Finding the pressure that gives AlAs (zinc blende) a chosen volume per atom

The aim is to find the pressure at which AlAs (zinc blende) has a volume per atom of 21.2 Å³, to within 0.1 Å³. Each trial setting is calculated with PBE+D4 using CP2K. Runs are available at 0, 2, 4 and 6 GPa and at no other settings.

At 0 GPa, the starting point, the calculation yields 22.8 Å³. The value obtained so far is too high. Since pressure lowers the volume per atom, the next run uses 2 GPa, which gives 22.2 Å³. A straight line through the last two runs reaches the target at about 5.3 GPa. The nearest available setting is 6 GPa, which gives 21.2 Å³. The result is close enough to the target of 21.2 Å³, and no further runs are needed.

Below is a summary of all runs described in this section, in the order in which they were carried out.

```
pressure (GPa)  volume per atom (Å³)
0                               22.8
2                               22.2
6                               21.2
```